## SrTiSi2 (Pmc2_1): finding the pressure that gives the wanted volume per atom

Here we look for a pressure that brings the volume per atom of SrTiSi2 (Pmc2_1) to 22.20 Å³. The tolerance is 0.20 Å³. The runs use PBE in CP2K. Pick from 0, 2, 4 and 8 GPa. Those are the only settings we can run.

First run: at 0 GPa, we get 22.60 Å³. The last value was too high. Since pressure lowers the volume per atom, the right move is toward 2 GPa. The result there is 21.81 Å³. Here the search ends without a match. Between the neighbouring settings 0 GPa and 2 GPa, the results bracket 22.20 Å³. Neither is close enough. The closer one is 2 GPa, at 21.81 Å³. A straight-line estimate puts the target at roughly 1.0 GPa.